Suppose we need a crystal with a minimum direct gap of 1.30 eV, within 0.05 eV, and we have 12 sheets that contain gallium to choose from. The minimum direct gap is calculated with PBE+D3(BJ) in VASP, one candidate at a time. Earlier calculations have already provided the mean nearest-neighbour distance for every candidate, as shown in the table below.

| candidate | form | mean nearest-neighbour distance (Å) |
|---|---|---|
| Ga2SeS | parallel, Se over S | 2.4096 |
| Ta2GaBiSe8 | 2 layers | 2.4920 |
| GaTe | parallel, Te over Ga | 2.5611 |
| GaIn5Se6 | 2 layers | 2.6117 |
| GaInTe2 | parallel, Te over a hollow | 2.6970 |
| GaIn5Te2Se4 | 2 layers | 2.6648 |
| ScGaO3 | single layer | 1.9050 |
| Ga3InSe4 | single layer | 2.4927 |
| GaSbSe2S | parallel, Se over S | 2.6255 |
| LiGaCl4 | 2 layers | 2.3823 |
| Ga2Sb4Te3Se6 | 2 layers | 2.7068 |
| GaGeTe | 2 layers | 2.5209 |

A helpful pattern comes from earlier results for sheets that contain gallium: when the mean nearest-neighbour distance is larger, the minimum direct gap is mostly smaller. We use this to decide where to look. The first candidate is GaIn5Te2Se4, and the calculation gives a minimum direct gap of 0.90 eV. The result is too low. Following our rule, we turn to GaTe, which has a smaller mean nearest-neighbour distance of 2.5611 Å, and obtain 1.27 eV. With this result we have found the crystal we were after, and no further calculations are needed. In total, the search for 1.30 eV took two runs.